HgSe (zinc blende) and its minimum optical phonon frequency: a scan of biaxial strain in the (111) plane

At which biaxial strain in the (111) plane does the minimum optical phonon frequency of HgSe (zinc blende) come to 130.54 cm⁻¹, within 0.80 cm⁻¹? Calculations with PBEsol, run in GPAW, are used to find out. Calculations are available only at -2.4, -1.2, +1.2 and +2.4 %.

The initial calculation, at -2.4 %, returns 133.11 cm⁻¹. A value above the target from the first run, taken at an end of the range, leaves only one direction open. Next in that direction is +1.2 %, with a result of 123.07 cm⁻¹. On a linear estimate from the two latest runs, the target lies near -1.5 %. The nearest setting is -1.2 %, giving 130.88 cm⁻¹. This meets the target within the tolerance, so the search is complete after three runs.